Which of 14 crystals that contain indium has a minimum direct gap of 0.84 eV, within 0.06 eV? The minimum direct gap is calculated for one candidate at a time, with r2SCAN in VASP 6.6.1. The geometries come from an earlier relaxation with PBE. Each candidate's mean atomic mass is known beforehand, as listed below.

| candidate | mean atomic mass (u) |
|---|---|
| GaIn2AsP2 (P3m1) | 72.71 |
| GaIn3P4 (R3m) | 67.26 |
| TiInCN (R3m) | 47.18 |
| AlInO3 (I4/mcm) | 37.96 |
| In2BrCl (P4/mmm) | 86.25 |
| GaInN2 (Pna2_1) | 53.14 |
| YScInN3 (P-3m1) | 48.45 |
| ScGaInN3 (I4mm) | 45.25 |
| InS (I4/mcm) | 73.44 |
| GaInO3 (R-3c) | 46.51 |
| GaIn2As2P (Imm2) | 80.03 |
| In2Se3 (Cc) | 93.31 |
| YSc2In2N5 (R-3m) | 47.85 |
| AlGaIn2As4 (Pmm2) | 78.25 |

Earlier results for crystals that contain indium show that those with a higher mean atomic mass mostly have a smaller minimum direct gap. This trend guided the choice of candidates.

The first calculation, for GaIn2As2P, gives 0.25 eV.

This falls short of the target. GaIn3P4 is chosen next, since its mean atomic mass of 67.26 u is lower. The result is 0.76 eV.

This is too low. A crystal with a lower mean atomic mass is next. This is GaInN2, with a mean atomic mass of 53.14 u. It gives 0.84 eV.

This is the crystal that was looked for. No further crystals were checked.